At which pressure does the lattice parameter c of AlBSbP (P3m1) reach 6.2904 Å, within 0.0100 Å? I ran r2SCAN calculations in GPAW 26.7.0 to find out. For this check, the available settings are 0, 3, 6, 9 and 12 GPa, so the answer has to come from one of those.

The first calculation, at 0 GPa, gives 6.3545 Å.

Pressure usually shortens the lattice parameters. Given that the value is too high, 3 GPa is the sensible next setting, and it gives 6.2958 Å. Good enough. The search ends here, after two runs in total.